Finding the biaxial strain in the (010) plane that gives AlInSbP (Pmm2) the wanted in-plane stress

Using r2SCAN in VASP, I vary the biaxial strain in the (010) plane until the in-plane stress of AlInSbP (Pmm2) is 0.8 GPa to within 0.2 GPa. The settings open to me are -1.5, -0.75, +0.75 and +1.5 %, and nothing else.

I started at +1.5 % and got 1.8 GPa. So far the result is too high. I know that more stretching needs more tensile stress, so the next setting to try was -0.75 %. It gave -0.9 GPa. By a straight line through the last two results, the target lies at about +0.67 %. I ran the nearest setting, +0.75 %, and got 0.9 GPa. This is within tolerance, so the search ends after three runs.

Here are all the runs described above, in the order I made them.

```
strain (%),in-plane stress (GPa)
1.5,1.8
-0.75,-0.9
0.75,0.9
```